We want to find the share of P replaced by As at which LiZnP (half-Heusler) has a band gap of 1.016 eV, give or take 0.020 eV. To do so, we run calculations with PBE in VASP 6.6.1. The calculations can only be carried out at a fixed set of settings, namely 0, 25, 50, 75 and 100 %.

Starting at 25 %, the calculation returns 1.052 eV. The value is above the target, but from one run we cannot yet tell which way the setting should change. A second run at 0 % gives 1.336 eV. The wrong direction, as it turned out. A run at 50 %, on the other side, yields 0.962 eV. Two adjacent settings, 25 % and 50 %, produce results on opposite sides of 1.016 eV, but both are too far from it to count. The search therefore finds no suitable setting. The closest result belongs to 25 %, at 1.052 eV, and linear interpolation between the two puts the target near 35 %.

Here are the same runs again, set out in a table in the sequence in which they were done.

```
share replaced (%)  band gap (eV)
25                          1.052
0                           1.336
50                          0.962
```